Which of 10 crystals of space group P2/m has a shear modulus of 117.3 GPa, within 4.0 GPa? The shear modulus is calculated for one candidate at a time with MACE-MPA-0 in MACE 0.3.16.

For each candidate, the table lists the volume per atom obtained in earlier calculations.

```
candidate     volume per atom (Å³)
ZrSi2GeO8                    9.646
PdPt5Sn8                    21.867
Hg4Te2SeS                   26.422
Cu3AuSn4                    20.550
SrTaZn4Sb4                  23.025
IrMo3O8                     11.908
Hf2VN3                      10.926
Y2Sc2AlInAs6                22.402
NaCrWS4                     20.205
LiMgGa2                     17.517
```

Among crystals of space group P2/m, a larger volume per atom has mostly gone together with a lower shear modulus in earlier results. The search uses this as a guide.

1. The first run is for Cu3AuSn4 and gives 21.8 GPa.
2. Because the last result falls short of the target, ZrSi2GeO8 is taken next for its smaller volume per atom of 9.646 Å³. Its result is 139.7 GPa.
3. A linear estimate from the last two results places the target near a volume per atom of 11.718 Å³. The closest remaining candidate is IrMo3O8, with 11.908 Å³, which yields 68.0 GPa.
4. From the last two points, a straight line suggests a volume per atom of about 10.353 Å³. Among those left, Hf2VN3 is closest at 10.926 Å³. Its result is 115.3 GPa.

This crystal is the one that was looked for, so the search ends here.